## Search over share of Te replaced by Se for a target volume per atom of ZnCdTe2 (R3m)

At which share of Te replaced by Se does the volume per atom of ZnCdTe2 (R3m) reach 25.518 Å³, within 0.300 Å³? MACE-MPA-0+D3(BJ) calculations in MACE are used to find out. No settings other than 0, 25, 50, 75 and 100 % can be run.

We start at 0 % and obtain 31.780 Å³. Since the first run, at the extreme setting, came out too high, the search can only move in one direction. 50 % comes next and gives 28.673 Å³. The last step did not go far enough. Continuing in the same direction to 100 % yields 25.706 Å³. With the result this close to 25.518 Å³, within the tolerance, no further runs are needed. The search took three runs.

Table of all runs in chronological order:

```
share replaced (%)  volume per atom (Å³)
0                                 31.780
50                                28.673
100                               25.706
```